## Setting the bulk modulus of CaF2 (fluorite) through control of share of Ca replaced by Pb

For CaF2 (fluorite), the share of Ca replaced by Pb is sought at which the bulk modulus comes to 82.73 GPa, with a tolerance of 0.60 GPa. Each run uses r2SCAN as implemented in VASP. The available runs are restricted to the settings 0, 25, 50, 75 and 100 %.

A first calculation at 75 % gives 80.47 GPa. The value is too low, but one run alone does not indicate the direction of change, so a second run follows at 25 %, giving 86.75 GPa. From the last two runs, a linear estimate puts the target at approximately 57 %. The next run is therefore at 50 %, the nearest setting available, and gives 82.95 GPa. The value is within the tolerance of the target, so the search stops here, after three runs in total.